The question was which of 9 crystals of space group P-3 would give a minimum direct gap of 4.386 eV, with a tolerance of 0.100 eV. Candidates were calculated one after the other with PBEsol in Quantum ESPRESSO 7.5. The volume per atom of each candidate was already known from earlier calculations and is listed below.

```
candidate	volume per atom (Å³)
BaAl2Si2O8	14.635
Tl2SnAs2S6	24.820
CsSbP2O8	15.672
K2TeO3	19.824
Na2SnAs2S6	22.321
K2SnAs2S6	25.222
BaSc2Si2O8	16.440
BaIn2Si2O8	16.767
BaGa2Si2O8	15.182
```

For crystals of space group P-3, earlier results had shown that the volume per atom and the minimum direct gap mostly moved in opposite directions, with a larger volume per atom giving a smaller minimum direct gap. We relied on this when choosing.

The first candidate was K2SnAs2S6, whose minimum direct gap came out at 1.597 eV.

The result was below the target, and we moved to a smaller volume per atom with BaIn2Si2O8 (16.767 Å³), which gave 3.155 eV.

That was too low, so a crystal with a smaller volume per atom came next: BaAl2Si2O8, whose volume per atom was 14.635 Å³. It gave 5.090 eV.

A straight line through the last two results put the target at a volume per atom of about 15.411 Å³. Of the candidates left, BaGa2Si2O8 came nearest, at 15.182 Å³, and it gave 4.319 eV.

This was the crystal we had been looking for, and the search ended there.